## The mean nearest-neighbour distance of crystals of space group Pm and the choice of a candidate

Among 13 crystals of space group Pm, a crystal is sought whose mean nearest-neighbour distance is 2.8615 Å, within 0.0400 Å. Each candidate is calculated in turn with SevenNet-l3i5+D3(BJ), using SevenNet 0.13.0. For all candidates the mean atomic mass is known in advance, as listed here.

| candidate | mean atomic mass (u) |
|---|---|
| Bi4Se5S | 126.28 |
| MgZn2CdO4 | 41.43 |
| AlIn3N4 | 53.43 |
| ScGaInN3 | 45.25 |
| RbNaH2O2 | 23.75 |
| Ga8Te3Se3S2 | 77.60 |
| KNaH2O2 | 16.02 |
| CsNaH2O2 | 31.65 |
| ZrHfSeS5 | 63.62 |
| GeSn2N4 | 52.30 |
| WMo3Te2S6 | 76.60 |
| Sn4SeS7 | 64.85 |
| Mg4ZnCdO6 | 30.92 |

Among crystals of space group Pm, a higher mean atomic mass has in earlier results mostly gone with a larger mean nearest-neighbour distance. The search makes use of this.

Starting with Mg4ZnCdO6, the result is 2.1190 Å.

Since the result is too low, Ga8Te3Se3S2 is chosen next for its higher mean atomic mass of 77.60 u. The result is 2.4595 Å.

The result falls short of the target, so the search turns to a higher mean atomic mass. With Bi4Se5S, whose mean atomic mass is 126.28 u, the value is 2.8597 Å.

With the target at 2.8615 Å, this result is close enough, and the search concludes with this crystal.